Finding the pressure at which PdO (P4_2/mmc) reaches a chosen Poisson's ratio

This section shows how the pressure needed for a Poisson's ratio of 0.4248 in PdO (P4_2/mmc) can be found by calculation. We accept a deviation of 0.0020 and use PBEsol in VASP. It should be kept in mind that runs are possible at 0, 5, 10 and 15 GPa and at no other settings.

We begin at 0 GPa and obtain 0.4089. With the first run at an end of the range and its result too low, the remaining candidates lie on one side. 5 GPa is run next and gives 0.4234. The result meets the target of 0.4248 within the tolerance, and no further runs are needed.